# Finding the biaxial strain in the plane normal to [001] that gives ZnS (wurtzite) a chosen volume per atom

This search looks for the biaxial strain in the plane normal to [001] that gives ZnS (wurtzite) a volume per atom of 18.61 Å³. The tolerance is 0.04 Å³. Each run uses LDA in the unnamed plane-wave code. The search is limited to 0, +0.6, +1.2, +1.8, +2.4 and +3 %. Runs cannot be made at any other setting.

First run: at +1.8 %, the value is 19.05 Å³.
So far the result is too high. Since stretching a crystal usually gives it more volume, the search moves to +1.2 %. That run gives 18.89 Å³.
A linear estimate from the last two runs points to about +0.15 %. The closest setting that can be used is 0 %. The result there is 18.59 Å³.
Result at 0 %: 18.59 Å³. It meets the target. The search needed three runs.